The question is which share of O replaced by N brings the gap between filled and empty levels of Ga4SiSnO10 (Amm2) to 0.858 eV, with a tolerance of 0.100 eV. It is answered with r2SCAN calculations in the unnamed code. All structures had previously been relaxed with PBEsol. No runs can be made at settings other than 0, 3.33, 5 and 10 %.

The first run, at 5 %, gives 1.254 eV.

This is above the target, and one run does not show which direction lowers it, so a second run is made at 3.33 %. It gives 1.445 eV.

A straight line through the last two runs reaches the target at about 8.5 %. The nearest available setting is 10 %, which gives 0.860 eV.

The value falls inside the tolerance, which ends the search.